This section describes a search among 10 crystals of space group I4_1/amd for one whose basal-plane product of resistivity and mean free path equals 5.9 ×10⁻¹⁶ Ω m², within 0.7 ×10⁻¹⁶ Ω m². Each candidate is calculated individually with PBEsol in the unnamed code.

The following table gives the volume per atom of each candidate, taken from previous calculations.

<table>
<tr><th>candidate</th><th>volume per atom (Å³)</th></tr>
<tr><td>CuPt</td><td>13.4</td></tr>
<tr><td>NbIn</td><td>19.1</td></tr>
<tr><td>W2N</td><td>11.9</td></tr>
<tr><td>CaSi2</td><td>20.0</td></tr>
<tr><td>NbB2</td><td>9.1</td></tr>
<tr><td>LaGa2</td><td>23.0</td></tr>
<tr><td>LiAg</td><td>15.5</td></tr>
<tr><td>Si</td><td>15.0</td></tr>
<tr><td>Sc2O</td><td>15.1</td></tr>
<tr><td>Sc2C</td><td>16.8</td></tr>
</table>

Among crystals of space group I4_1/amd, a larger volume per atom has mostly been found together with a larger basal-plane product of resistivity and mean free path in earlier results, and the search is directed accordingly.

1. For LaGa2, the first crystal considered, the calculation gives 15.2 ×10⁻¹⁶ Ω m².
2. The target has been exceeded, which calls for a smaller volume per atom. The next candidate is Sc2C, with 16.8 Å³, and the result is 23.2 ×10⁻¹⁶ Ω m².
3. Against the expected trend, Sc2C lies further from the target than before. The volume per atom evidently does not determine the result alone, and the search proceeds. Being above the target, this result points to a crystal with a smaller volume per atom. W2N, whose volume per atom is 11.9 Å³, gives 7.8 ×10⁻¹⁶ Ω m².
4. As the result is too high, a candidate with a smaller volume per atom is taken next. For NbB2 (9.1 Å³), the calculation gives 6.1 ×10⁻¹⁶ Ω m².

With this result the search is complete after four runs. The crystal matches 5.9 ×10⁻¹⁶ Ω m² within the tolerance.